Which of these 15 crystals of space group R3m has an elastic constant C13 of 64 GPa, give or take 1 GPa? We go through them one by one, computing the elastic constant C13 with Stillinger-Weber in LAMMPS. The earlier calculations give us the mean nearest-neighbour distance of every candidate, as the table shows:

```
candidate    mean nearest-neighbour distance (Å)
Zn4HgSeS4                                  2.375
Hg2SeS                                     2.561
Hg5SeS4                                    2.544
Zn4HgS5                                    2.352
HgZnTe2                                    2.678
Zn2SeS                                     2.383
Zn3HgSeS3                                  2.397
Zn4HgTe2Se3                                2.521
ZnCd7Te4S4                                 2.582
Cd2SeS                                     2.550
Zn4TeSeS2                                  2.417
Zn7Se5S2                                   2.409
Cd5TeSeS3                                  2.564
Hg5Se2S3                                   2.559
Zn3Hg2Se4S                                 2.459
```

We lean on earlier results for crystals of space group R3m here, which show that those with a larger mean nearest-neighbour distance mostly have a lower elastic constant C13.

Our first pick is Cd2SeS. It comes out at 30 GPa. Since that is too low, Zn4HgS5, with a smaller mean nearest-neighbour distance of 2.352 Å, is next. Result: 63 GPa. That settles it: this crystal is the one we were looking for.